Which of 12 crystals of space group R-3m that contain sulfur has a band gap of 3.34 eV, within 0.10 eV, is determined by calculating the band gap for one candidate at a time with HSE06@PBE in GPAW. Structural relaxation had been carried out separately, with PBE, prior to these calculations.

Values of mean atomic mass, already known, are tabulated for the candidates below.

| candidate | mean atomic mass (u) |
|---|---|
| Pb2SeS | 131.36 |
| LiBiS2 | 70.01 |
| KYS2 | 48.03 |
| MgCdS2 | 50.21 |
| KBiS2 | 78.05 |
| ZrSn3S8 | 58.65 |
| Cs2Al2SO3 | 49.98 |
| RbBiS2 | 89.64 |
| NaLuS2 | 65.52 |
| Pb2TeS | 143.51 |
| NaBiS2 | 74.02 |
| LiYS2 | 39.99 |

For crystals of space group R-3m that contain sulfur, earlier results indicate that the band gap is mostly smaller where the mean atomic mass is higher. Candidates are chosen accordingly. The band gap of Pb2SeS, taken first, comes out as 0.80 eV. With the result too low, ZrSn3S8 is calculated next, as its mean atomic mass of 58.65 u is lower. The value obtained is 1.51 eV. A lower mean atomic mass is sought because the last value is too low. The candidate KYS2 (48.03 u) is taken and gives 3.43 eV. This crystal is therefore the one sought, and the search ends after three runs.